We calculate the ionisation energy of 10 films that contain tin with r2SCAN in the unnamed plane-wave code, one candidate at a time, until one comes within 0.080 eV of 4.814 eV.

The table below lists the mean nearest-neighbour distance of each candidate, taken from earlier calculations.

\begin{tabular}{lrrr}
\hline
candidate & crystal structure & film & mean nearest-neighbour distance (Å) \\
\hline
Ag2SnTe2Se(010) & Cmc2\_1 & 13.4 Å & 2.6749 \\
SnSiO4(100) & I-4 & 10.5 Å & 1.6828 \\
SnPb2Se3(100) & Immm & 4.3 Å & 2.7777 \\
Si3Ge2SnC2(11-20) & P3m1 & 7.2 Å & 2.0704 \\
Ba2Sn3O8(110) & C2/m & 17.1 Å & 2.1257 \\
Li2SnN2(11-20) & P-3m1 & 4.9 Å & 2.0677 \\
GeSn3C2(11-20) & P3m1 & 3.8 Å & 2.1640 \\
SnPb3O6(11-20) & R-3 & 5.9 Å & 2.0801 \\
Mg2SnO4(100) & Pbam & 13.0 Å & 1.9945 \\
Sn2Te5(100) & C2/m & 17.5 Å & 2.8683 \\
\hline
\end{tabular}

For films that contain tin, earlier calculations suggest that as mean nearest-neighbour distance rises, ionisation energy tends to fall. The choice of the next candidate follows this trend.

We start with SnPb2Se3(100), which gives 4.913 eV. The result is above the target. Next is Sn2Te5(100), whose mean nearest-neighbour distance is larger at 2.8683 Å, and it comes out at 4.797 eV. This is the crystal we were looking for, and the search ends here.